To find a crystal among 9 crystals of space group Imm2 that contain phosphorus with a maximum zone-centre phonon frequency without LO shift of 436.99 cm⁻¹ (within 5.00 cm⁻¹), candidates were calculated one after another at the LDA level using CP2K 2026.2. For every candidate, the mean atomic mass was available beforehand and is given below.

```
candidate,mean atomic mass (u)
In3BiAsP,109.89
Al4GaP5,33.25
AlIn4AsP4,68.51
In3AsP2,80.22
Al3BiAsP,65.97
In3As2P,87.55
GaIn2P3,65.38
Ga3BiAsP,87.34
AlGa2SbP2,58.36
```

The choice among the candidates is guided by earlier results for crystals of space group Imm2 that contain phosphorus, in which a higher mean atomic mass mostly came with a lower maximum zone-centre phonon frequency without LO shift.

1. We began with GaIn2P3, whose maximum zone-centre phonon frequency without LO shift comes out as 371.39 cm⁻¹.
2. Being too low, this led us to a candidate with a lower mean atomic mass, namely Al4GaP5 (33.25 u), for which the calculation gives 455.94 cm⁻¹.
3. With the result above the target, we turned to AlGa2SbP2, whose mean atomic mass of 58.36 u is higher, and found 413.59 cm⁻¹.

The search therefore concludes without finding a suitable crystal. According to the guiding rule and the values obtained so far, the mean atomic mass of the wanted crystal should lie between 33.25 u and 58.36 u, but every untried candidate lies outside this window. The nearest value, 455.94 cm⁻¹, was found for Al4GaP5.